For PbSb2O6 (P-31m), the pressure is varied until the mean nearest-neighbour distance reaches 2.0641 Å, within 0.0010 Å. Each value comes from SevenNet-l3i5 in SevenNet 0.13.0. The calculations can be run at 0, 1.5, 3, 4.5 and 6 GPa and at no other settings.

The search begins at 0 GPa, with a result of 2.0887 Å. So far the result is too high. It is known that pressure usually brings the atoms closer together, so 1.5 GPa is the next setting to try. It gives 2.0820 Å.

A straight line through the last two runs reaches the target at about 5.5 GPa. The nearest available setting is 6 GPa, which gives 2.0643 Å. This meets the target of 2.0641 Å within tolerance, and the search ends after three runs in total.